The question is which pressure gives Ta2SO4 (C2/m) a lattice parameter a of 8.3812 Å, with a tolerance of 0.0010 Å. PBEsol calculations in SIESTA settle it. The available settings are 0, 1.5, 3 and 6 GPa. No other setting can be run.

Starting at 3 GPa, the result is 8.3601 Å. It is known that pressure usually shortens the lattice parameters. Because the current value is too low, the next run used 0 GPa and obtained 8.3805 Å. This is within the tolerance. The search is complete after two runs.